Here, 10 crystals that contain copper are candidates, and the task is to find one whose density is 4.897 g/cm³, within 0.200 g/cm³. Density is calculated for each in turn with PBE in the unnamed code. The mean atomic mass of each candidate is already known and is listed below.

```
candidate,structure,mean atomic mass (u)
GaCuO2,R3m,41
Cu2P2O7,C2/m,27
In4CuAg,I422,105
Ni6Cu2PdSn3,P-3m1,78
CoCu3,Fm-3m,62
HfZnCu2O4,P-3m1,54
GaInCuO4,R3m,45
LiHf4CuS8,F-43m,74
In4Ni6CuPd,Pmm2,82
CoNiCu,Fmm2,60
```

In earlier results for crystals that contain copper, crystals with a higher mean atomic mass mostly show a higher density, and the candidates are chosen accordingly. For the first candidate, CoNiCu, the result is 8.820 g/cm³. Since the result is too high, Cu2P2O7 is chosen for its lower mean atomic mass (27 u). It gives 3.865 g/cm³. Drawing a straight line through the last two results points to a mean atomic mass of about 34 u. GaCuO2, with 41 u, is nearest among those left and gives 5.479 g/cm³. The search ends without a match. Based on the results so far and the rule guiding the search, the wanted crystal should have a mean atomic mass between 27 u and 41 u, but none of the untried candidates falls in that range. The closest result was that of GaCuO2, at 5.479 g/cm³.